Screening crystals that contain indium for a target formation energy

One candidate at a time, the formation energy is calculated with PBEsol in VASP until one of 10 crystals that contain indium gives -0.7239 eV/atom within 0.0300 eV/atom.

Mean nearest-neighbour distance of each candidate, from earlier calculations:

```
candidate    structure  mean nearest-neighbour distance (Å)
ScAlGa3InN6         R3                                1.948
In4Sb2AsP        P-42m                                2.655
ScGaIn2Te6       P-6m2                                2.822
AlGaIn3Sb5          Cm                                2.710
LiTa2InN4        I-4m2                                2.176
Al2InN3           P3m1                                1.922
LuInAg2        Heusler                                2.941
Ti4AlInC2        P-6m2                                2.307
In2CdS4            I-4                                2.482
Eu3In4Pd4        I-43m                                2.751
```

Guide for the search: in crystals that contain indium, earlier results pair a larger mean nearest-neighbour distance mostly with a higher formation energy.

Starting with ScAlGa3InN6, the formation energy comes out as -0.8151 eV/atom.

Since the value is below the target, LiTa2InN4 follows, with its larger mean nearest-neighbour distance of 2.176 Å. It gives -0.7130 eV/atom.

This crystal is the one sought. Search complete.